At what share of Cl replaced by I does the lattice parameter a of Cs4GeSnCl12 (R-3m) come to 8.0888 Å within 0.0500 Å? I determined this with r2SCAN calculations in the unnamed code. The available runs cover 0, 8.3, 58.3, 91.7 and 100 % and nothing in between.

The first run, at 8.3 %, gives 7.5240 Å.
Since the result is too low and one point gives no direction, I add a run at 0 %. It gives 7.3661 Å.
By a linear estimate from the last two runs, the target lies near 38.0 %. I run the closest available setting, 58.3 %, and get 8.0988 Å.
This result meets the target within the tolerance, and three runs were enough.